Which of 12 crystals of space group Pmmm has a mean nearest-neighbour distance of 2.55 Å, within 0.03 Å? We calculate the mean nearest-neighbour distance with SevenNet-l3i5 in SevenNet, one candidate at a time. For every candidate, the mean atomic mass is already known. It is given in the following table.

<table>
<tr><th>candidate</th><th>mean atomic mass (u)</th></tr>
<tr><td>FeCoNiPt</td><td>92</td></tr>
<tr><td>Mg3CdF8</td><td>28</td></tr>
<tr><td>Nb2CN</td><td>53</td></tr>
<tr><td>Hf3Ti5N8</td><td>55</td></tr>
<tr><td>BaMgHfTiO6</td><td>48</td></tr>
<tr><td>CoNiIrW</td><td>123</td></tr>
<tr><td>Pb2TeSe</td><td>155</td></tr>
<tr><td>NbV2MoS8</td><td>46</td></tr>
<tr><td>HfTiO4</td><td>48</td></tr>
<tr><td>In2Pt10CS</td><td>159</td></tr>
<tr><td>FePd2Pt</td><td>116</td></tr>
<tr><td>Pd2Pt2SiGe</td><td>117</td></tr>
</table>

We can narrow the search with a trend seen in earlier results for crystals of space group Pmmm: those with a higher mean atomic mass mostly also have a larger mean nearest-neighbour distance. First, we calculate FePd2Pt. The result is 2.68 Å. Since the result is above the target, we look for a lower mean atomic mass. FeCoNiPt, at 92 u, gives 2.55 Å. The search ends here, as this crystal matches what we were looking for.